Locating the biaxial strain in the (001) plane that yields a desired volume per atom for Sb2As2Te5Se (Pm)

We determine the biaxial strain in the (001) plane at which Sb2As2Te5Se (Pm) attains a volume per atom of 28.275 Å³ to within 0.030 Å³, using PBE+D3(BJ) in VASP 6.6.1. No setting other than -1, -0.5, 0, +0.5 and +1 % can be sampled.

A first calculation at 0 % returns 28.408 Å³.

-1 % is chosen next because the value is too high and stretching a crystal usually gives it more volume. This run gives 28.152 Å³.

From a straight line through the last two runs, the target lies near -0.52 %. Running at the nearest setting, -0.5 %, yields 28.284 Å³.

No further adjustment is required, as this result meets the tolerance.